We look for a crystal among 12 crystals of space group P6_3/mmc whose band gap is 3.3 eV, within 0.1 eV. The band gap is calculated with WC, using SIESTA, for one candidate after the other. For every candidate, the mean atomic mass is already known. It is given in the following table.

\begin{tabular}{lr}
\hline
candidate & mean atomic mass (u) \\
\hline
InCuO2 & 53 \\
BaAgBi & 151 \\
SiO2 & 20 \\
Li3Ag & 32 \\
MgHfSi & 77 \\
C & 12 \\
LaAgO2 & 70 \\
CuScO2 & 35 \\
GeO2 & 35 \\
SnO2 & 50 \\
Hf2InC & 121 \\
InSn2N & 92 \\
\hline
\end{tabular}

The choice of candidate is guided by earlier results for crystals of space group P6_3/mmc, in which a higher mean atomic mass mostly came with a smaller band gap.

The first candidate is Li3Ag, with a band gap of 0.0 eV. Since the result is below the target, we look for a lower mean atomic mass. C, at 12 u, gives 3.3 eV. Since this is close enough to 3.3 eV, we have found the crystal and stop here after two runs.